Target: a surface energy of 1.06 J/m² within 0.03 J/m², among 9 films with (010) faces that contain tin. Each candidate was calculated individually with PBEsol using Quantum ESPRESSO.

The candidates and their mean nearest-neighbour distances, as obtained in earlier calculations, are as follows.

| candidate | crystal structure | film | mean nearest-neighbour distance (Å) |
|---|---|---|---|
| CdCu2SnO4(010) | C2/m | 6.5 Å | 1.90 |
| HfSnO4(010) | P2_1/c | 9.6 Å | 2.01 |
| CuAg2Sn(010) | P2_1/m | 4.5 Å | 2.71 |
| Sn3PbO8(010) | Cmmm | 3.4 Å | 2.04 |
| CuAuSn2(010) | Imm2 | 15.7 Å | 2.63 |
| Ba2Sn(010) | Pnma | 8.3 Å | 3.38 |
| Cu2AuSn(010) | Cmcm | 9.6 Å | 2.64 |
| Cd2SnO4(010) | Pbam | 9.9 Å | 2.10 |
| SrScSi2Sn2(010) | Amm2 | 8.5 Å | 2.83 |

Earlier results for films with (010) faces that contain tin show that those with a larger mean nearest-neighbour distance mostly have a lower surface energy. This trend guided the choice of candidates.

1. The search starts with Cd2SnO4(010), which gives 0.93 J/m².
2. To raise the result, a candidate with a smaller mean nearest-neighbour distance was selected: HfSnO4(010), with 2.01 Å. It gives 1.38 J/m².
3. From a straight line through the previous two results, the target corresponds to a mean nearest-neighbour distance of about 2.07 Å. Sn3PbO8(010), at 2.04 Å, is nearest among those left. Its result is 1.35 J/m².

The search was stopped after three runs. According to the results so far and the rule used to select candidates, the sought crystal should have a mean nearest-neighbour distance in the range 2.04 Å to 2.10 Å. No untried candidate lies in this range, and the closest value obtained was 0.93 J/m², for Cd2SnO4(010).